Out of 10 crystals of space group Immm, which has a net spin moment per atom of 1.48 μB, within 0.02 μB? I computed candidates one after another with HSE06 in the unnamed code.

The mean nearest-neighbour distance of every candidate is already known from previous calculations:

| candidate | mean nearest-neighbour distance (Å) |
|---|---|
| Mg2VO3 | 2.09 |
| Ti3VO8 | 1.92 |
| Ir3WO8 | 1.94 |
| V3GeS8 | 2.32 |
| HfVSn2O8 | 1.99 |
| Sr2MnO3 | 2.14 |
| Al2InFe3Co6 | 2.46 |
| Ti3WO8 | 1.94 |
| BaY2NiO5 | 2.21 |
| Mg2NiO3 | 2.09 |

Among crystals of space group Immm, those with a larger mean nearest-neighbour distance have mostly had a larger net spin moment per atom in earlier results. That guides which candidate to try.

First candidate V3GeS8, result 0.25 μB.

As the value fell short of the target, Al2InFe3Co6, whose mean nearest-neighbour distance is larger at 2.46 Å, was calculated next and gave 1.47 μB.

It matches 1.48 μB, which ends the search after two runs.